Which of 12 films with (100) faces has a work function of 3.8 eV, within 0.1 eV? We answer this by calculating one candidate at a time with r2SCAN in the unnamed code. Previous calculations provide the mean nearest-neighbour distance of all candidates, and we summarise them in the table that follows.

```
candidate         crystal structure                     film  mean nearest-neighbour distance (Å)
NbW2Mo3(100)                   C2/m                   19.0 Å                                2.693
Ni3Sn(100)                     Pmmn                    8.4 Å                                2.522
Zr2TaGe2(100)                P4/mbm                    6.9 Å                                2.694
TiCu(100)                    P4/nmm                    9.4 Å                                2.541
AlIn6(100)                        –  12 Å, In at the surface                                3.101
Pt2SiGe(100)                   Pmma                    9.9 Å                                2.444
WMo3Si2Ge2(100)                   –   10 Å, W at the surface                                2.505
Ti2Pt6Si3Ge(100)                  –   8 Å, Ti at the surface                                2.467
MgZnO2(100)                    Cmmm                    7.9 Å                                1.893
Ta8W(100)                    I4/mmm                    4.9 Å                                2.709
NbW8(100)                    I4/mmm                   19.0 Å                                2.694
Sr2As(100)                   I4/mmm                    4.8 Å                                3.122
```

For films with (100) faces, earlier results indicate that the work function is mostly smaller when the mean nearest-neighbour distance is larger. The next candidate is chosen with this in mind. We start with Pt2SiGe(100) and obtain a work function of 4.8 eV. Too high. The next candidate should have a larger mean nearest-neighbour distance, so we take Ta8W(100), whose mean nearest-neighbour distance is 2.709 Å. Result: 3.7 eV. The search is complete: this is the crystal we were after, found after two runs.